# Tuning the volume per atom of Sr2VFeO6 (P4/mmm) by pressure

Calculations with PBEsol in VASP were used to locate the pressure at which the volume per atom of Sr2VFeO6 (P4/mmm) came to 10.233 Å³, within 0.040 Å³. Only the settings 0, 4, 8 and 16 GPa were available for the calculations.

The first run, at 0 GPa, gave 11.040 Å³. It is known that pressure lowers the volume per atom. As the current value was too high, 8 GPa was tried next and yielded 10.594 Å³.

A linear estimate based on the last two runs gave about 14.5 GPa, and the next calculation was made at the nearest setting, 16 GPa. It gave 10.222 Å³. The target of 10.233 Å³ was thus met within the tolerance, and no further runs were made.